The task is to locate the biaxial strain in the (0001) plane at which GaCuO2 (R-3m) reaches a c-axis lattice thermal conductivity at 300 K of 23.95 W/(m K), with a tolerance of 0.50 W/(m K). Calculations were done with PET-OMat-S in UPET 0.3.1. Runs are available only at -1.2, 0, +1.2 and +2.4 %.

Starting at 0 % yields 28.45 W/(m K).

A second point is needed to find the direction, as the value is too high. At -1.2 % it is 31.66 W/(m K).

Drawing a straight line through the last two results puts the target near +1.7 %. At +1.2 %, the nearest setting available, the result is 25.55 W/(m K).

Right direction, but short of the target. Going on to +2.4 % gives 23.04 W/(m K).

Between +1.2 % and +2.4 %, which are adjacent settings, the results straddle the target of 23.95 W/(m K). Neither falls within tolerance, so the search stops with no setting found. +2.4 % comes closest with 23.04 W/(m K), and a straight line between the two results gives roughly +2.0 %.